**Which biaxial strain in the (001) plane gives BP (zinc blende) the wanted volume per atom**

This search sought the biaxial strain in the (001) plane giving BP (zinc blende) a volume per atom of 11.955 Å³, within 0.050 Å³. All runs used WC with SIESTA 5.4.2. Runs were possible only at -3, -1.5, 0, +1.5 and +3 %.

The search started at +1.5 %, which gave 12.099 Å³. The value so far was too high. Since stretching a crystal usually gives it more volume, the next run used 0 %, which gave 11.832 Å³. No available setting satisfied the tolerance. The two neighbouring runs, 0 % and +1.5 %, enclosed 11.955 Å³ between them. The nearer result belonged to 0 % (11.832 Å³), and linear interpolation indicated about +0.7 %.